Which biaxial strain in the (001) plane gives ZnSn3O4 (Pmm2) a minimum direct gap of 1.70 eV, within 0.01 eV? This is found by calculation, with r2SCAN+rVV10 in VASP. The structures used here were relaxed in advance at the PBE+D3(BJ) level. No setting other than -2.25, -1.5, -0.75 and 0 % can be run.

A first run is made at −1.5 %. It gives 1.77 eV. The value is above the target. With only one run the direction is unclear, so −0.75 % is tried next, giving 1.83 eV. A straight line through the last two runs reaches the target at about −2.38 %. The nearest available setting, −2.25 %, gives 1.70 eV. That is within the tolerance, so the search ends here.